Here's the question: at which biaxial strain in the (0001) plane does the mean nearest-neighbour distance of Si2GeSn (P3m1) reach 2.3872 Å, to within 0.0020 Å? We answer it with LDA calculations in CP2K 2026.2. Here the choice is fixed in advance: a run is possible at -4.5, -3, -1.5 and 0 % and at no other setting.

Our first run is at 0 %, and it returns 2.4292 Å.

We are too high at this point. The physics helps here: stretching a crystal usually moves its atoms apart. So we move to -3 %, and that gives 2.4018 Å.

A straight line through the last two runs hits the target at about -4.6 %. The nearest available setting is -4.5 %, and there we get 2.3876 Å.

So we are within the tolerance of the target and can stop here.